### How to find the biaxial strain in the (0001) plane that gives Mg2ZnO3 (P-3m1) a wanted mean nearest-neighbour distance

Here we search for the biaxial strain in the (0001) plane that gives Mg2ZnO3 (P-3m1) a mean nearest-neighbour distance of 2.089 Å, with a tolerance of 0.001 Å, by running PBEsol calculations in VASP 6.6.1. Runs are available at -2.4, -1.6, -0.8 and 0 % and at no other settings.

We start at -2.4 % and get 2.081 Å. Our current value is too low. Because stretching a crystal usually moves its atoms apart, the next run uses -0.8 %, and the result is 2.098 Å.

A linear estimate from the last two runs points to about -1.65 %. The nearest setting available is -1.6 %, and there the result is 2.089 Å. We are now close enough to the target of 2.089 Å, and the search is complete after three runs.